The question considered here is at which biaxial strain in the (0001) plane the volume per atom of InCuO2 (P3m1) reaches 14.19 Å³, to within 0.01 Å³. It is answered by calculations with PBE in the unnamed plane-wave code. Calculations can be performed only at the following settings: -2.25, -1.5, -0.75 and 0 %.

The initial run is made at 0 %. It gives 14.38 Å³. At this stage the result is too high. It is known that stretching a crystal usually gives it more volume, and the search therefore moves to −0.75 %, where the value is 14.29 Å³. Drawing a straight line through the two most recent results, one expects the target at roughly −1.58 %. At −1.5 %, the nearest setting to this, the value is 14.19 Å³. It agrees with the target of 14.19 Å³ within the tolerance, which concludes the search.